For InSbSe3 (R3m), we search for the biaxial strain in the (0001) plane at which the mean nearest-neighbour distance equals 2.7653 Å within 0.0010 Å. All runs use r2SCAN+D3(BJ) in the unnamed plane-wave code. Runs are possible at -1.5, -0.75, 0, +0.75 and +1.5 %, and at no other setting.

A first run at 0 % returns 2.7555 Å.

The current result is too low. We use the fact that stretching a crystal usually moves its atoms apart and choose +0.75 % as the next setting. This run gives 2.7627 Å.

The direction is right, the step too small. At +1.5 %, further on, we obtain 2.7700 Å.

Neither +0.75 % nor +1.5 % gives a result within the tolerance, although the target 2.7653 Å lies between them and no setting exists in between. The best available choice is +0.75 %, with 2.7627 Å. A linear estimate puts the target near +1.02 %.

Here are all the runs from the steps above, listed in the order in which they run.

| strain (%) | mean nearest-neighbour distance (Å) |
|---|---|
| 0 | 2.7555 |
| 0.75 | 2.7627 |
| 1.5 | 2.7700 |